For TiS2 (CdI2 type), I look for the biaxial strain in the (0001) plane that brings the minimum optical phonon frequency to 155.71 cm⁻¹, with a tolerance of 2.00 cm⁻¹. Each run is a PBE+D3(BJ) calculation in GPAW. For this question, I am limited to -1.2, 0, +1.2 and +2.4 %.

I start with a run at 0 % and obtain 169.32 cm⁻¹. The value so far is too high, but I do not yet know which way to go. A second run at +2.4 % gives 141.51 cm⁻¹.

If I draw a straight line through the last two results, it meets the target near +1.2 %. I run the closest available setting, +1.2 %, and obtain 154.84 cm⁻¹. That meets the tolerance, and the search is complete.